We seek the share of In replaced by Ga at which In2O3 (Pbcn) attains a mean nearest-neighbour distance of 2.1777 Å to within 0.0100 Å, determining it through PBE calculations in VASP. Because runs can be performed only at 0, 37.5, 50, 75 and 100 %, the discussion that follows is confined to these settings.

At 100 %, the initial calculation yields 1.9651 Å. A value that is too low at the very end of the range leaves only the settings on one side to be tried, and the search accordingly moved to 50 %, where the result was 2.0242 Å. Since the change so far is in the right sense but too small, the calculation is repeated further along at 37.5 % and yields 2.0405 Å. The previous step fell short, though in the correct direction, and a run at 0 % beyond it gives 2.1710 Å. This value is within the tolerance of the target, so no further runs were needed, and the search was complete after four runs.

All of the runs mentioned in this section appear in the table below, listed in the order they were performed.

| share replaced (%) | mean nearest-neighbour distance (Å) |
|---|---|
| 100 | 1.9651 |
| 50 | 2.0242 |
| 37.5 | 2.0405 |
| 0 | 2.1710 |